At which share of Ag replaced by Li does the lattice parameter a of CdAg (CsCl type) come to 3.3841 Å, within 0.0006 Å? We run MACE-MPA-0 calculations in MACE 0.3.16 to find out. At present the workflow accepts just the settings 0, 6.25, 12.5 and 25 %.

We begin with a run at 6.25 %, which gives 3.3813 Å. Too low so far. To learn which way to go, we add a run at 12.5 %, which gives 3.3774 Å.

A straight line through the last two runs reaches the target at about 1.8 %. The nearest available setting is 0 %, and it gives 3.3845 Å. This lies within the tolerance, and the search closes after three runs.